### Effective electron mass as the selection criterion among crystals of four elements

The aim was to find which of 13 crystals of four elements had an effective electron mass of 0.17 mₑ, within 0.04 mₑ. The effective electron mass was calculated for one candidate at a time with PBE in CP2K 2026.2. Each candidate's minimum direct gap, as obtained in earlier calculations, is given in the following table.

\begin{tabular}{lrr}
\hline
candidate & structure & minimum direct gap (eV) \\
\hline
La2ScAlO6 & P4/mmm & 2.8 \\
MgPb4Te2Se3 & R3m & 0.5 \\
SrCaSn2O6 & I-42m & 1.7 \\
Sc2P3H3O9 & P6\_3/m & 4.6 \\
PbSbAsO6 & P312 & 2.1 \\
AlGa2InO6 & P-3m1 & 1.9 \\
Sr2SnPbO6 & C2/m & 0.9 \\
KLiSnN2 & P-4m2 & 0.7 \\
Sr2ZrPbO6 & I4/m & 2.0 \\
CaZnAsI & R3m & 1.1 \\
VGaSb4S10 & Cm & 0.7 \\
LaLuSc2O6 & P4/mmm & 2.7 \\
AlGa3InP5 & Imm2 & 1.4 \\
\hline
\end{tabular}

The choice of candidates followed a trend seen in earlier results for crystals of four elements: where the minimum direct gap was larger, the effective electron mass was mostly larger as well.

The first calculation, for VGaSb4S10, returned 1.03 mₑ.

Too high. A smaller minimum direct gap was sought, and MgPb4Te2Se3, at 0.5 eV, gave 0.20 mₑ.

It matched 0.17 mₑ within the tolerance, which identified it as the crystal looked for. The search took two runs.